**Tuning the share of Sn replaced by Nb to reach a chosen lattice parameter a in SnS2 (single layer)**

Which share of Sn replaced by Nb brings the lattice parameter a of SnS2 (single layer) to 3.6383 Å? We accept anything within 0.0030 Å. To find out, we run PBEsol in the unnamed plane-wave code. Nothing between the listed points is computed. The available settings are 0, 25, 75 and 100 %.

The first run is at 75 %. It gives 3.5231 Å. Too low. With only one point, the direction is unclear. A second run at 100 % gives 3.3283 Å. The value moved away from the target. We switch direction and run at 0 %. That gives 3.6458 Å. Now the target is caught between 0 % and 75 %. We run at 25 %. The result is 3.6378 Å. This meets the target 3.6383 Å within the tolerance. No more runs are needed. Between the runs, interpolation gives about 23.4 % for a value of exactly 3.6383 Å.